### Setting the lattice parameter c of MnCrSe2 (P-3m1) through the pressure

The question is at which pressure the lattice parameter c of MnCrSe2 (P-3m1) reaches 5.8244 Å, within 0.0100 Å. I answer it with PBE calculations in VASP 6.6.1. Keep in mind that the setup allows 0, 2.5, 5 and 10 GPa and nothing else.

My first run is at 0 GPa. It gives 5.9023 Å. The value so far is too high. Since pressure usually shortens the lattice parameters, I move to 2.5 GPa, which gives 5.8210 Å. That is within the tolerance, and the search stops here. By interpolation between the runs, the value would be exactly 5.8244 Å at about 2.40 GPa.